For CaO (rock salt), the minimum direct gap should come to 3.907 eV, within 0.007 eV, and the task is to find the pressure that does this. Calculations are made with PBE+D3(BJ) in VASP. For reference, the settings that can be run are 0, 5, 10, 15 and 20 GPa. Values in between cannot be computed directly.

The run at 0 GPa comes out at 4.012 eV. The starting point was the extreme setting, and the value it produced was too high. Because no setting lies further out, the remaining candidates are all on one side. Running 5 GPa gives 3.982 eV.

The direction was right, the step too short. At 10 GPa the value is 3.947 eV. Linearly, the last two runs point to about 15.7 GPa. The run at 15 GPa, as close as the settings allow, gives 3.908 eV. With this result inside the tolerance, the search is complete after four runs.

Below is the full list of these runs, in the order in which they were run.

| pressure (GPa) | minimum direct gap (eV) |
|---|---|
| 0 | 4.012 |
| 5 | 3.982 |
| 10 | 3.947 |
| 15 | 3.908 |